### Screening crystals that contain cadmium by mean nearest-neighbour distance

Question: which of 13 crystals that contain cadmium has a mean nearest-neighbour distance of 2.5895 Å, within 0.0200 Å? The mean nearest-neighbour distance is calculated with PET-OMat-S in UPET, one candidate at a time. Each candidate's mean atomic mass, known in advance, is given below.

```
candidate     structure  mean atomic mass (u)
Ga2CdSe4            I-4                    81
MgCdCu4Sn2S8      P-42m                    55
Mg2Cd5S7            R3m                    60
ZnAlCd             P4mm                    68
Ba3Cd2Sb4          C2/m                   125
ZnCd3Se4             Pc                    90
ZnCd3Se4           R-3m                    90
Cd5TeSe2S2          R3m                    91
Cd5HgSeS5          P31m                    83
CdCo2O3           I-4m2                    46
MnCdTe2              Cm                   106
Cd2TeS             R-3m                    96
CdSnSb2          Pmn2_1                   119
```

Since earlier results for crystals that contain cadmium mostly pair a higher mean atomic mass with a larger mean nearest-neighbour distance, the search is guided by the mean atomic mass.

The search starts with Mg2Cd5S7, which gives 2.5242 Å. The value falls short of the target, so the choice moves to a higher mean atomic mass. Ga2CdSe4 (81 u) gives 2.4905 Å. Ga2CdSe4 moved the result away from the target, against the rule of thumb. So mean atomic mass is not all that counts. The search continues. Since the value is too low, the next candidate has a higher mean atomic mass: ZnCd3Se4 (Pc), with 90 u. Result: 2.5869 Å. The search is over: this is the crystal sought. Total: three runs.